Here's a search through 14 crystals of space group Amm2 for a mean nearest-neighbour distance of 2.42 Å (tolerance 0.03 Å). Each mean nearest-neighbour distance is an r2SCAN calculation in the unnamed plane-wave code, done one candidate at a time. These are the candidates, along with their mean atomic mass, which is already known:

```
candidate	mean atomic mass (u)
Hf3SnO8	65.2
HfTiSi4	56.4
BaSrZr2O6	50.3
ZrWO5	50.7
Zn4TeSe2S	72.4
K2TiWO6	40.6
Ti3CoPd2Ge3	70.4
Al4Ag3	61.6
Si5C	25.4
Mg6PdSb	46.8
MgZnSi4O10	22.6
Ge4SnPb3	128.9
Ga3InAsN3	55.1
W2Si3Ge	87.4
```

Looking at earlier results for crystals of space group Amm2, those with a higher mean atomic mass tend to have a larger mean nearest-neighbour distance. I used that to pick candidates. MgZnSi4O10 comes first, at 1.73 Å. Too low. Moving to a higher mean atomic mass, the next candidate is Zn4TeSe2S (72.4 u), which gives 2.42 Å. This crystal fits 2.42 Å, which means the search is over after two runs.